### Tuning the mean nearest-neighbour distance of Y2Al2SiGe (Amm2) by pressure

The question addressed is which pressure gives Y2Al2SiGe (Amm2) a mean nearest-neighbour distance of 2.693 Å to within 0.006 Å. The answer comes from a series of PET-OMAD-S calculations in UPET 0.3.1. The available settings are 0, 4, 8 and 16 GPa, and runs at any other setting are not possible.

The search begins at 0 GPa, where the calculation gives 2.737 Å. It is known that pressure usually brings the atoms closer together. With the value so far too high, the workflow continues on the side this indicates and calculates 8 GPa, which yields 2.665 Å. A linear estimate based on the last two runs gives about 4.9 GPa, and the run at the nearest available setting, 4 GPa, results in 2.697 Å. The result is within the tolerance, so the workflow accepts it and stops the search.